Task: find the biaxial strain in the (001) plane at which Al3CoNi2 (P4/mmm) has a volume per atom of 11.384 Å³, give or take 0.020 Å³. Each run uses EAM in LAMMPS. Calculations can be run at -1, 0, +1 and +2 %, and at no other setting.

We start at 0 %. The result is 11.489 Å³.

So far the value is too high. Since stretching a crystal usually gives it more volume, the search moves to -1 %. The result is 11.387 Å³. That lies within the tolerance. The search is complete after two runs.